**Matching a set electron affinity within a group of films with (10-10) faces that contain chlorine**

Goal: an electron affinity of 4.239 eV ± 0.100 eV among 9 films with (10-10) faces that contain chlorine. Candidates are calculated one by one (PBE, VASP).

Each candidate's band gap, taken from earlier calculations, is listed below.

| candidate | crystal structure | film | band gap (eV) |
|---|---|---|---|
| Cs2BrCl(10-10) | R-3m | 5.9 Å | 3.91 |
| LiCl(10-10) | wurtzite | 6.8 Å | 5.83 |
| Li4Cl3F(10-10) | – | 14 Å, F at the surface | 5.76 |
| Na3ICl2(10-10) | P-3m1 | 11.0 Å | 3.13 |
| Li4ICl3(10-10) | – | 14 Å, I at the surface | 3.49 |
| Li4BrCl3(10-10) | – | 14 Å, Br at the surface | 4.83 |
| CuCl(10-10) | wurtzite | 16.6 Å | 0.92 |
| Na2BrCl(10-10) | R-3m | 10.8 Å | 2.91 |
| LaCl3(10-10) | P6_3/m | 13.2 Å | 3.68 |

Earlier results for films with (10-10) faces that contain chlorine show that those with a larger band gap mostly have a smaller electron affinity. This guides the choice.

Li4ICl3(10-10) comes first and yields 2.196 eV. Too low. Next is Na2BrCl(10-10), whose band gap is smaller (2.91 eV). Result: 2.479 eV. Too low, hence CuCl(10-10), with band gap 0.92 eV, which is smaller. It gives 4.232 eV. So this crystal is the one sought.